Here we're looking for the biaxial strain in the (001) plane that gives AlCoNi (half-Heusler) a volume per atom of 13.140 Å³, within 0.007 Å³. The calculations are done with EAM in LAMMPS 22 Jul 2025. The runs are limited to -2.25, -1.5, -0.75 and 0 %, with nothing in between.

We start at 0 % and get 13.288 Å³. The value so far is too high, and we know that stretching a crystal usually gives it more volume. That points us to -0.75 %, which gives 13.238 Å³. The linear estimate from the last two runs puts the target at about -2.22 %. At -2.25 %, the nearest option, we get 13.139 Å³. That's within the tolerance of the target, so we can stop here.